### Strain along [001] under uniaxial stress required for a given mean nearest-neighbour distance of KLaTi2O6 (Amm2)

This search looks for the strain along [001] under uniaxial stress that gives KLaTi2O6 (Amm2) a mean nearest-neighbour distance of 2.0866 Å, allowing 0.0020 Å. All runs are done in VASP with PBE. Only the settings -2, -1, 0, +1 and +2 % are accessible to the calculations.

A first calculation at 0 % gives 2.0667 Å.
This is below the target. One run does not show which direction raises the value, so a second run is made at −1 %. It gives 2.0741 Å.
A straight line through the last two runs reaches the target at about −2.7 %. The nearest available setting is −2 %, which gives 2.0874 Å.
This meets the target of 2.0866 Å within the tolerance, and the search is complete after three runs.